## Share of S replaced by Te as a control parameter for the volume per atom of CdS (wurtzite)

Calculations at the PET-OMAD-S level with UPET were used to find the share of S replaced by Te for which the volume per atom of CdS (wurtzite) equals 34.141 Å³ to within 0.500 Å³. No runs are possible at settings other than 0, 25, 50, 75 and 100 %.

The search was started at 25 %, where 26.903 Å³ was found.

The first result is below the target, so a second point at 50 % was calculated to find the direction of change. A value of 29.186 Å³ was obtained.

As the target had not yet been reached, the setting was moved further to 75 %, where 31.679 Å³ was obtained.

From a straight line through the two most recent points, the target is expected at about 100 %. The run at 100 %, the nearest available setting, yielded 34.269 Å³.

This is within the tolerance, and the search was therefore ended.